### Search among crystals that contain phosphorus for a target minimum direct gap

Which of 10 crystals that contain phosphorus has a minimum direct gap of 1.5 eV, within 0.1 eV? I calculated the minimum direct gap with HSE06 in VASP 6.6.1, one candidate at a time. I had relaxed the crystal structures with r2SCAN before these calculations.

For all candidates, the mean atomic mass was known beforehand. It is listed here.

| candidate | structure | mean atomic mass (u) |
|---|---|---|
| In3As2P | Cmc2_1 | 88 |
| Ga3Sb2P | Imm2 | 81 |
| La2PN | P4/nmm | 81 |
| AlIn5As2P4 | P3m1 | 73 |
| AlSiP | R3m | 29 |
| SnSbPS6 | R3 | 52 |
| GaP | P4_2/mnm | 50 |
| Al2GaP3 | I-4m2 | 36 |
| Al7Sb2P5 | R3m | 42 |
| MgSiP2 | I-42d | 29 |

I relied on a trend seen in earlier results for crystals that contain phosphorus: where the mean atomic mass is higher, the minimum direct gap mostly falls. The first candidate is MgSiP2, and its minimum direct gap comes out as 2.0 eV. Since the result is too high, the next candidate has a higher mean atomic mass. I chose Al7Sb2P5 (42 u), which gives 1.4 eV. So this is the crystal that the search was meant to find, reached after two runs.